Problem: at which biaxial strain in the (001) plane does the density of MgHgS2 (P-4m2) reach 4.781 g/cm³, to within 0.005 g/cm³? We answer this with SevenNet-l3i5 calculations in SevenNet. Keep in mind that calculations are available only at -2, -1, 0, +1 and +2 %, so the answer has to be one of these settings.

We start at -1 % and obtain 4.819 g/cm³.

So far the result is too high. Recall that stretching a crystal usually lowers its density. Following that, we try +1 % next and obtain 4.767 g/cm³.

The linear estimate through the last two runs is about +0.5 %. At 0 %, the nearest setting available, the result is 4.790 g/cm³.

No setting meets the tolerance. The target of 4.781 g/cm³ lies between the results for 0 % and +1 %, which are neighbouring settings, but neither result is close enough. The closer of the two is 0 %, with 4.790 g/cm³. A straight line between the two results reaches 4.781 g/cm³ at about +0.4 %.